Question: which of these 12 crystals of space group I-42d reaches a band gap of 3.11 eV, within 0.10 eV? We answer it with r2SCAN in VASP, one candidate per run.

We already know the volume per atom of every candidate from earlier calculations:

```
candidate  volume per atom (Å³)
ScInN2                   15.085
Cd2SiO4                  13.829
SnS2                     28.883
Si2BP                    15.168
Zn2GeO4                  12.103
Al2TeC                   18.644
Ge2SiN4                  10.686
CdSiSb2                  30.398
Al2GeSe                  23.644
ZnSiAs2                  21.465
TlCuS2                   22.244
GaAuTe2                  30.022
```

This rule holds for crystals of space group I-42d in earlier results: if the volume per atom is larger, the band gap is mostly smaller. It guides the search.

We start with ZnSiAs2. Its band gap comes out as 1.43 eV.

This falls short. We try Ge2SiN4, with a smaller volume per atom of 10.686 Å³. It gives 3.13 eV.

So this crystal is the one we wanted. We stop.